# Choosing the biaxial strain in the (100) plane that gives HfSnSe2S2 (P2/m) its target mean nearest-neighbour distance

Problem: at which biaxial strain in the (100) plane does the mean nearest-neighbour distance of HfSnSe2S2 (P2/m) reach 2.6219 Å, to within 0.0010 Å? This is answered by calculations with PBE+D3(BJ) in VASP 6.6.1. We may carry out runs at -1.5, 0, +1.5 and +3 % and at no intermediate or additional settings.

Run 1 at 0 %: 2.6018 Å. So far the result is too low, and stretching a crystal usually moves its atoms apart. This points to +3 %, where we obtain 2.6215 Å. That is close enough to the target, so we stop here.